### Screening crystals of four elements by effective hole mass

The search covers 13 crystals of four elements. Target: an effective hole mass of 1.2 mₑ, within 0.1 mₑ. Each candidate is calculated in turn, with WC in FLEUR. Before these calculations, each structure was relaxed with PBEsol.

The band gap of every candidate is known from earlier calculations. It is listed below.

<table>
<tr><th>candidate</th><th>band gap (eV)</th></tr>
<tr><td>Sc6GaInN8 (C2/m)</td><td>0.586</td></tr>
<tr><td>MgZn2SeS2 (P3m1)</td><td>1.697</td></tr>
<tr><td>BaCuSeF (P4/nmm)</td><td>1.334</td></tr>
<tr><td>ZnCdTeSe (Pmm2)</td><td>0.492</td></tr>
<tr><td>TiPbTeO2 (P4mm)</td><td>0.311</td></tr>
<tr><td>NbAu3Te3Se (R3m)</td><td>0.804</td></tr>
<tr><td>La2YScO6 (P3m1)</td><td>3.233</td></tr>
<tr><td>YScGaN3 (Imm2)</td><td>0.886</td></tr>
<tr><td>Si2GeSnO8 (Pm)</td><td>2.297</td></tr>
<tr><td>Ti4PdPt3Sn4 (P-43m)</td><td>0.754</td></tr>
<tr><td>YSc2InN4 (R-3m)</td><td>0.663</td></tr>
<tr><td>Sr2HfPbO6 (Fm-3m)</td><td>2.619</td></tr>
<tr><td>Cs2CuBiF6 (Fm-3m)</td><td>1.136</td></tr>
</table>

The choice is guided by earlier results for crystals of four elements. There, a larger band gap usually means a larger effective hole mass.

First up: MgZn2SeS2, with a calculated effective hole mass of 0.3 mₑ. The result falls short of the target. So the search moves to a larger band gap, picking Sr2HfPbO6 (2.619 eV). The result is 1.2 mₑ. The result matches 1.2 mₑ. This crystal is the answer.